Goal: find, among 11 films that contain strontium, one with an electron affinity of 1.40 eV (±0.08 eV). Each candidate is calculated in turn with PBE0@PBE in GPAW 26.7.0. All structures had been relaxed with PBEsol before these runs. Earlier calculations give the band gap of each candidate:

| candidate | crystal structure | film | band gap (eV) |
|---|---|---|---|
| Sr2MgB2O6(100) | C2/m | 11.8 Å | 5.6 |
| SrCaF4(101) | P4/mmm | 12.9 Å | 9.2 |
| SrLi4P2(10-10) | R-3m | 6.1 Å | 1.3 |
| Sr2MgH6(10-10) | P-3m1 | 9.4 Å | 3.1 |
| Sr2SO(11-20) | R-3m | 3.9 Å | 4.0 |
| BaSrH2Cl2(100) | – | 9 Å, Sr at the surface | 5.9 |
| BaSrZr2O6(100) | I-42m | 8.7 Å | 6.0 |
| Sr2ZnWO6(010) | P2_1/c | 8.4 Å | 4.9 |
| SrSnS3(010) | Pnma | 5.8 Å | 3.3 |
| BaSrTe2(110) | – | 10 Å, Sr at the surface | 3.1 |
| SrF2(111) | fluorite | 10.0 Å | 9.2 |

Among films that contain strontium, those with a larger band gap have mostly had a smaller electron affinity in earlier results. That guides which candidate to try.

First up: SrF2(111), giving 0.72 eV. As the value fell short of the target, BaSrZr2O6(100), whose band gap is smaller at 6.0 eV, was calculated next and gave 1.35 eV. So this one matches 1.40 eV, and the search ends here.